Aim: find which of 13 single layers reaches an electron affinity of 3.370 eV, give or take 0.100 eV. Method PBEsol, program VASP, one crystal at a time.

I collect the band gap of each candidate from earlier calculations in the table below.

| candidate | band gap (eV) |
|---|---|
| Bi2Sb2TeSe5 | 0.597 |
| Sn3S2O4 | 2.768 |
| Mg2GeBr6 | 3.043 |
| MnGeP2S6 | 0.788 |
| BiIO | 1.554 |
| LaCl3 | 4.806 |
| ZrTe2I2 | 0.988 |
| InCl | 2.630 |
| ZrTi2S6 | 0.198 |
| HfSn3Se3S5 | 0.362 |
| Al6TeSe5 | 1.883 |
| WMoO4 | 1.163 |
| Zr2SnS6 | 0.636 |

Earlier results for single layers show that those with a larger band gap mostly have a smaller electron affinity. I use this to choose the next candidate.

I start with ZrTi2S6: 5.685 eV. Too high. I switch to a larger band gap, choosing Mg2GeBr6 at 3.043 eV: 3.332 eV. Mg2GeBr6 meets the target with 3.332 eV, after two runs.